For Zr3PtS8 (R-3m), we seek the biaxial strain in the (11-20) plane that yields a minimum direct gap of 0.91 eV to within 0.01 eV, by means of r2SCAN calculations in VASP. All structures had been optimised with PBE before the present calculations. The settings considered here are limited to -3, -2, -1 and 0 %.

An initial run at 0 % yields 0.95 eV. The starting setting lay at the end of the available range and produced a value that was too high. Only settings on one side are thus admissible, and -1 %, tested next, gives 0.91 eV. The target is reproduced within the tolerance, and the search terminates at this point.